Target maximum zone-centre phonon frequency without LO shift within a group of crystals of space group R-3m

Target: a maximum zone-centre phonon frequency without LO shift of 360.4 cm⁻¹, within 40.0 cm⁻¹. Candidates: 11 crystals of space group R-3m. Each is calculated in turn with PET-MAD-S 1.6 in UPET 0.3.1.

The bulk modulus of each candidate is known from earlier calculations. The table lists them.

\begin{tabular}{lr}
\hline
candidate & bulk modulus (GPa) \\
\hline
MoSn3S8 & 41 \\
Ta2GeC & 165 \\
HfTiH4 & 127 \\
Ti2SiC & 145 \\
MgSn3C4N8 & 65 \\
Ni3Sn2Te2 & 69 \\
TiVSi2 & 127 \\
MgPbS2 & 64 \\
Ge2Sn2Se3S & 56 \\
Ti4MoC5 & 250 \\
Ti3PtS8 & 50 \\
\hline
\end{tabular}

The choice follows a trend seen in earlier results for crystals of space group R-3m. There, a higher bulk modulus mostly means a higher maximum zone-centre phonon frequency without LO shift.

First candidate: Ti2SiC, with 621.5 cm⁻¹. Above the target. A lower bulk modulus is needed, so HfTiH4 comes next, with 127 GPa. Its result is 1376.8 cm⁻¹. HfTiH4 goes against the rule of thumb. Its result is further from the target. The bulk modulus alone does not decide. The search continues. To bring the value down toward the target, we take MoSn3S8, with a lower bulk modulus of 41 GPa. Its result is 337.9 cm⁻¹. This crystal meets the target. Done.